# Determination of the pressure at which HfWMoN3 (Imm2) attains a prescribed lattice parameter a

The aim is to identify the pressure for which the lattice parameter a of HfWMoN3 (Imm2) equals 2.8793 Å to within 0.0030 Å. This is addressed by calculations with the unnamed code at the r2SCAN level. The set of settings for which runs are possible is limited to 0, 2.5, 5 and 7.5 GPa.

The search is started at 0 GPa, which yields 2.9007 Å. It is known that pressure usually shortens the lattice parameters. With the value so far too high, 5 GPa was therefore calculated next, giving 2.8742 Å. Since the results at 0 GPa and 5 GPa bracket the target, an intermediate setting, 2.5 GPa, is chosen. It yields 2.8873 Å. The results for 2.5 GPa and 5 GPa, two adjacent settings, lie on either side of 2.8793 Å, and both lie outside the tolerance. 5 GPa gives the closest value, 2.8742 Å. A linear estimate between the two results places the target at about 4.0 GPa.